Going through crystals of space group I4/mmm for one with the wanted Debye temperature

Goal: find which of 10 crystals of space group I4/mmm has a Debye temperature of 294.1 K, within 10.0 K. We calculate the Debye temperature one candidate at a time with SevenNet-0 in SevenNet 0.13.0.

Here is the mean atomic mass for every candidate, known before the search:

```
candidate      mean atomic mass (u)
Mg6HgO7                       32.74
Ni2PdPt                      104.72
Mg6ZnO7                       23.09
Sc3In2N5                      43.45
CaLa2Cu2O6                    49.18
In2CdAg5                     110.17
Ca3Ru2O7                      36.20
Sr4TaNbAl2O12                 43.51
CoCu8                         63.03
Mg6CdO7                       26.45
```

In earlier results for crystals of space group I4/mmm, those with a higher mean atomic mass mostly showed a lower Debye temperature. So we lean on the mean atomic mass when choosing.

We started with CaLa2Cu2O6. Its Debye temperature comes out at 370.0 K.

Since the value exceeds the target, the next candidate is CoCu8, whose mean atomic mass is higher at 63.03 u. Its result is 299.9 K.

That matches 294.1 K within the tolerance, so this is our crystal.